Among 11 point defects in crystals that contain arsenic, I look for one with a change in volume per atom of 0.77 %, within 0.10 %, calculating one candidate at a time with PET-OMat-S in UPET 0.3.1. From earlier calculations, the candidates have the following values of distance to the site's neighbours.

| candidate | crystal structure | defect | mean distance to neighbours (Å) |
|---|---|---|---|
| Al2Ga2AsP3 | Pm | 25% Pb, +3.6% biaxial strain in the (100) plane | 2.6669 |
| Al2Ga5As6P | R3m | Sb-doped, cell of 42 atoms | 2.6200 |
| LaPd2As2 | I4/mmm | Ni-doped, cell of 25 atoms | 2.4098 |
| In3SbAs2 | P3m1 | Ge-doped, cell of 24 atoms | 2.6544 |
| LiRh2As | Heusler | Co-doped, cell of 32 atoms | 2.5136 |
| Al2Ga2As3P | P-4m2 | Pb-doped, +0.5% biaxial strain in the (001) plane, cell of 32 atoms | 2.7145 |
| Ga3In3As5P | Pmm2 | Sn-doped, cell of 24 atoms | 2.6314 |
| CdGeAs2 | I-42d | Si-doped, cell of 32 atoms | 2.4918 |
| B2AsN | C2/m | 12.5% O, +3% biaxial strain in the (010) plane | 1.5778 |
| AlGaSbAs | Pm | 12.5% Ge | 2.5956 |
| AlGa2As3 | Imm2 | Sn-doped, cell of 30 atoms | 2.6502 |

I let earlier results for point defects in crystals that contain arsenic guide the choice. In those, the change in volume per atom is mostly larger where the distance to the site's neighbours is larger.

I start with AlGaSbAs with 12.5% Ge, which gives 0.34 %.

Too low, so I move to a larger distance to the site's neighbours. Pb-doped Al2Ga2As3P has 2.7145 Å and comes out at 1.49 %.

A linear estimate places the target at a distance to the site's neighbours near 2.6401 Å. Among the remaining crystals, Sn-doped Ga3In3As5P with 2.6314 Å is closest. It gives 0.83 %.

This lies within the tolerance, so the search ends with this crystal after three runs.